Candidates: 11 crystals that contain oxygen. Target: a mean nearest-neighbour distance of 1.8614 Å, within 0.0200 Å. Method MACE-MPA-0, code MACE, one candidate per run. Each candidate's mean atomic mass is available in advance, as listed here.

```
candidate	structure	mean atomic mass (u)
In2PbO4	Cc	72
Ga3PO7	R3m	32
Y3Ta2Al3O14	C2	42
GeSnO4	Cmmm	43
SnSiO3	cubic perovskite	39
BaNaCeAsO6	F-43m	47
HfSi2SnO8	I-4m2	40
Ti3SnO8	P3m1	33
ScGaIn2O6	Cm	44
La2ScRuO6	Fm-3m	52
ZrTiSn2O6	P4/mmm	47
```

For crystals that contain oxygen, previous results link a higher mean atomic mass to a larger mean nearest-neighbour distance in most cases, which informs the next choice.

The first candidate is Ga3PO7, with a calculated mean nearest-neighbour distance of 1.7315 Å.

Since the value is below the target, a candidate with a higher mean atomic mass follows: HfSi2SnO8, at 40 u. Result: 1.7228 Å.

The result for HfSi2SnO8 moved away from the target, against the rule of thumb. Mean atomic mass alone does not decide the outcome. The search continues. To bring the value up, BaNaCeAsO6 is taken next, with a higher mean atomic mass of 47 u. It gives 2.1241 Å.

The straight line through the last two results reaches the target at a mean atomic mass of about 42 u, and Y3Ta2Al3O14 (42 u) is closest among those left. It gives 1.8717 Å.

This crystal meets the criterion, so no further candidates are checked.